Which biaxial strain in the (100) plane gives MnCu2Sn (Cmcm) a density of 8.846 g/cm³ within 0.007 g/cm³? Runs with PBEsol in GPAW 26.7.0 answer this. Only the settings -2.25, -1.5, -0.75 and 0 % are available for runs.

At 0 % the value is 8.781 g/cm³. It is known that stretching a crystal usually lowers its density. With the value too low, this favours −1.5 %, which gives 8.895 g/cm³. By a straight line through the last two runs, the target lies at about −0.86 %. Run at −0.75 %, the nearest available: 8.847 g/cm³. The search is complete after three runs, as this result lies within tolerance.